**Searching crystals of space group Cm for a chosen formation energy**

Which of 10 crystals of space group Cm has a formation energy of -2.593 eV/atom, within 0.100 eV/atom? We calculate the formation energy for one candidate at a time with PBEsol in Quantum ESPRESSO 7.5.

The mean atomic mass of every candidate is known in advance. It is listed below.

```
candidate   mean atomic mass (u)
Al3InO6                       29
Hf2WMoO10                     57
ZrHf5Ga2N2                   115
Y2AlGaO6                      37
Tl5BiSb4                     172
Al3InN4                       31
AgSnSb3                      118
Al3Ga2AsP4                    42
AlGaInP3                      51
Al6SbAs4P                     51
```

For crystals of space group Cm, earlier results show that a higher mean atomic mass mostly goes with a higher formation energy. This guides the choice.

First comes AgSnSb3, with a result of 0.135 eV/atom.

This lies above the target. We move to a lower mean atomic mass and pick Al3InO6 (29 u). It gives -2.651 eV/atom.

That matches the target of -2.593 eV/atom. The search ends here.